The search covers 12 crystals of the NiAs type and looks for a lattice parameter a of 2.988 Å within 0.040 Å. Each candidate is calculated in turn with LDA in GPAW.

Each candidate is listed with its known mean atomic mass:

```
candidate  mean atomic mass (u)
GaS                        50.9
AuSn                      157.8
LaH                        70.0
PtSn                      156.9
TaS                       106.5
PtGe                      133.9
BS                         21.4
GaN                        41.9
VS                         41.5
RhSn                      110.8
NbS                        62.5
ZnSe                       72.2
```

In earlier results on crystals of the NiAs type, mean atomic masses and lattice parameters a mostly rise together, a higher mean atomic mass going with a larger lattice parameter a. The search relies on this.

Run 1: LaH, giving 3.418 Å. The result lies above the target, so the search moves to a lower mean atomic mass. VS, at 41.5 u, gives 3.102 Å. Linear estimate: mean atomic mass of about 31.2 u. Nearest remaining candidate: BS (21.4 u), giving 2.981 Å. With this crystal the target 2.988 Å is met, and the search ends after three runs.